Mg3GeO4 (Cm): matching a target mean nearest-neighbour distance by varying the biaxial strain in the (010) plane

The question was at which biaxial strain in the (010) plane the mean nearest-neighbour distance of Mg3GeO4 (Cm) reached 2.0225 Å, within 0.0003 Å. We answered it with rev-vdW-DF2 calculations in VASP. We could run the calculations at -3, -1.5, 0, +1.5 and +3 % and at no other settings.

The first run was at 0 %. It gave 2.0192 Å. So far the result was too low. It is known that stretching a crystal usually moves its atoms apart. That pointed to +1.5 % as the next setting. The run gave 2.0217 Å. We had moved the right way, though not enough. A run at +3 % gave 2.0225 Å. The result was close enough to the target of 2.0225 Å. The search ended after three runs.